# Which pressure brings SiGeO4 (Cmmm) to the target lattice parameter b?

We want the pressure that brings the lattice parameter b of SiGeO4 (Cmmm) to 6.07 Å, allowing 0.01 Å either way. Calculations with PBEsol in VASP settle this. We can only run the calculation at 0, 1.5, 3 and 6 GPa.

To begin with, we calculate at 0 GPa and get 6.13 Å. So far the result is too high. We know that pressure usually shortens the lattice parameters, and that points the search toward 3 GPa. The run with 3 GPa gave 6.10 Å.

Following a straight line through the last two runs, the target falls at about 6.0 GPa. So the next run is at 6 GPa, the nearest available setting, giving 6.07 Å. This meets the target of 6.07 Å within the tolerance, so no further runs are needed.